Using GPAW 26.7.0 with PBEsol, we search for the share of Se replaced by S at which the lattice parameter a of MnIn2AgSe4 (I-42m) equals 6.094 Å to within 0.020 Å. Only the following settings can be computed: 0, 25, 50, 75 and 100 %.

At 50 %, the first calculation yields 5.955 Å. The value is below the target. With only one run we cannot yet tell the direction, so we try 0 % next, which gives 6.085 Å. This value is close enough to the target, so the search is finished.